Using LDA in SIESTA, we calculate the mean nearest-neighbour distance of 9 crystals that contain tin one by one until a value of 2.163 Å, within 0.030 Å, is found. The candidates and their known mean atomic mass are as follows.

| candidate | structure | mean atomic mass (u) |
|---|---|---|
| CuAg2Sn | P3m1 | 99 |
| GeSnO4 | I4_1/a | 43 |
| Au3SnSb | P2/m | 166 |
| SnPbSbCl | Amm2 | 121 |
| NbSnPb2O6 | P4/mmm | 72 |
| SnSeS | P-3m1 | 77 |
| SnO2 | P4_2/nmc | 50 |
| SnGeSiC | Cm | 58 |
| SiSnC2 | P-6m2 | 43 |

Earlier results for crystals that contain tin link a higher mean atomic mass to a larger mean nearest-neighbour distance in most cases, and the candidates are chosen accordingly.

The calculation begins with SnPbSbCl and yields 2.984 Å.

Being above the target, the result calls for a lower mean atomic mass. The next candidate, SiSnC2 at 43 u, gives 1.945 Å.

The linear estimate from the last two results places the target near a mean atomic mass of 59 u. The closest remaining candidate is SnGeSiC, at 58 u, which yields 2.073 Å.

A straight line through the last two results puts the target at a mean atomic mass of about 69 u. Of the remaining candidates, NbSnPb2O6 comes nearest (72 u), and it gives 2.174 Å.

This crystal meets the target, and no further candidates are examined.